Below, the strain along [010] under uniaxial stress is varied for NbW (Cmmm) until its uniaxial stress lies within 0.30 GPa of -3.17 GPa. The calculations were done in the unnamed plane-wave code with PBEsol. Results can be looked up for the settings -1.5, -0.75, +0.75 and +1.5 %, but not for any intermediate setting.

We start at +1.5 %, which gives 2.68 GPa. Given that the value is too high and that more stretching needs more tensile stress, the appropriate next setting is -0.75 %. It yields -1.59 GPa. A straight line through the last two runs reaches the target at about -1.58 %. The nearest setting available is -1.5 %, which gives -3.27 GPa. This meets the target within the tolerance. In total the search took three runs.